The question addressed here is which of 12 films with (11-20) faces has a surface energy of 0.30 J/m², within 0.03 J/m². The surface energy is calculated with PBE in Quantum ESPRESSO, one candidate at a time. The following table lists the mean nearest-neighbour distance of the candidates, taken from earlier calculations.

```
candidate,crystal structure,film,mean nearest-neighbour distance (Å)
Li2HfF6(11-20),P-31m,5.0 Å,1.939
Ga4InAs5(11-20),R3m,6.2 Å,2.497
ZnSiN2(11-20),R3m,7.7 Å,1.770
ScV2BrN2(11-20),P-6m2,6.2 Å,2.045
La2SO2(11-20),P-3m1,4.1 Å,2.351
NaTiO2(11-20),R-3m,7.5 Å,2.056
Bi(11-20),R-3m,9.2 Å,3.066
GaInP2(11-20),P3m1,6.1 Å,2.408
SrCaTeS(11-20),R3m,4.4 Å,2.786
Sn5Se3S2(11-20),R-3m,4.2 Å,2.716
KScTeS(11-20),R3m,4.1 Å,2.731
Al5As4P(11-20),R3m,4.0 Å,2.385
```

The choice is guided by earlier results for films with (11-20) faces, in which those with a larger mean nearest-neighbour distance mostly have a lower surface energy.

The first candidate is La2SO2(11-20), whose surface energy comes out as 0.76 J/m².

As the value exceeds the target, the next candidate is chosen with a larger mean nearest-neighbour distance. This is Bi(11-20) (3.066 Å), which yields 0.32 J/m².

This identifies the crystal sought, after two runs.